Among 10 crystals of three elements, a crystal with a volume per atom within 0.800 Å³ of 31.223 Å³ is sought. Each candidate is calculated in turn with rev-vdW-DF2, using CP2K 2026.2. The known mean atomic mass of the candidates is as follows.

\begin{tabular}{lr}
\hline
candidate & mean atomic mass (u) \\
\hline
CaPbS2 (P4/mmm) & 77.8 \\
CdHg4Te5 (I-4m2) & 155.3 \\
InAlN2 (R3m) & 42.5 \\
CdPbS2 (P-4m2) & 95.9 \\
Ti5Pt3Si8 (Pm) & 65.6 \\
ZrTaC2 (R-3m) & 74.0 \\
BaPd2P2 (I4/mmm) & 82.4 \\
SrHfO3 (Imma) & 62.8 \\
Zr2Se3S (P3m1) & 75.2 \\
Ti3TaC4 (R-3m) & 46.6 \\
\hline
\end{tabular}

Among crystals of three elements, a higher mean atomic mass has mostly gone with a larger volume per atom in earlier results, and the search uses this as a guide.

The search begins with CaPbS2. Its volume per atom is 25.436 Å³. This lies below the target. With its higher mean atomic mass of 95.9 u, CdPbS2 is calculated next and gives 31.111 Å³. This crystal meets the target of 31.223 Å³ within the tolerance, and the search stops.